For ZnCd5Se3S3 (P3m1), the biaxial strain in the (10-10) plane required for a volume per atom of 26.79 Å³ within 0.03 Å³ is located by successive MACE-MPA-0 runs in MACE 0.3.16. Calculations are available only at the following settings: -2.25, -1.5, -0.75 and 0 %.

The first setting, −0.75 %, yields 26.95 Å³. The current value is too high. Since stretching a crystal usually gives it more volume, the next run uses −2.25 % and gives 26.60 Å³. A linear fit to the two most recent results places the target near −1.44 %. At −1.5 %, the nearest setting available, the result is 26.77 Å³. With this result inside the tolerance, the search concludes after three runs.